At which biaxial strain in the (0001) plane does the mean nearest-neighbour distance of ZrHf5N6 (P-6m2) reach 2.2372 Å, within 0.0020 Å? Calculations with PET-MAD-S 1.6 in UPET 0.3.1 answer this. Only the values -3, -2, -1 and 0 % can be sampled in the calculations.

A first run at −3 % yields 2.2270 Å.

The value so far is too low. We know that stretching a crystal usually moves its atoms apart. The next run therefore used −2 %. It gave 2.2376 Å.

This result lies close enough to the target of 2.2372 Å. The search stops after two runs.

The runs, interpolated, place an exact 2.2372 Å at about −2.04 %.